### Search among crystals that contain magnesium for a target minimum direct gap

We searched 9 crystals that contain magnesium for one with a minimum direct gap of 5.413 eV (within 0.100 eV). Candidates were calculated one after another with PBE0 in the unnamed plane-wave code. Structure relaxation had been done in advance, with PBE.

We used the known mean atomic mass of the candidates, listed here.

```json
[
  {"candidate": "MgAlInO4 (R3m)", "mean atomic mass (u)": 32.87},
  {"candidate": "Mg2TiSiO6 (R3)", "mean atomic mass (u)": 22.06},
  {"candidate": "MgSe (rock salt)", "mean atomic mass (u)": 51.64},
  {"candidate": "MgO (rock salt)", "mean atomic mass (u)": 20.15},
  {"candidate": "Mg2TiO4 (spinel)", "mean atomic mass (u)": 22.92},
  {"candidate": "Mg3ZnO4 (Cmmm)", "mean atomic mass (u)": 25.29},
  {"candidate": "La4MgS6O (P6_3mc)", "mean atomic mass (u)": 65.69},
  {"candidate": "MgSnO3 (C2/m)", "mean atomic mass (u)": 38.20},
  {"candidate": "Sr2MgWO6 (I4/m)", "mean atomic mass (u)": 47.94}
]
```

The choice followed earlier results for crystals that contain magnesium, in which a higher mean atomic mass was mostly accompanied by a smaller minimum direct gap.

A first calculation for MgSnO3 gave 4.439 eV. The result fell short of the target, so we went to Mg2TiO4, whose mean atomic mass of 22.92 u is lower. It gave 6.975 eV. From a linear estimate through the last two results, the target lay near a mean atomic mass of 32.33 u. Of the candidates left, MgAlInO4 came closest with 32.87 u. It gave 4.976 eV. The last two results, on a straight line, pointed to a mean atomic mass of about 30.69 u. Among those left, Mg3ZnO4 (25.29 u) was nearest. Its result was 5.757 eV. Between 25.29 u and 32.87 u was where the mean atomic mass of the wanted crystal should have been, according to the search rule and the results collected. When the search ended, no candidate left untried had a mean atomic mass in that range. The result nearest to it came from Mg3ZnO4, at 5.757 eV.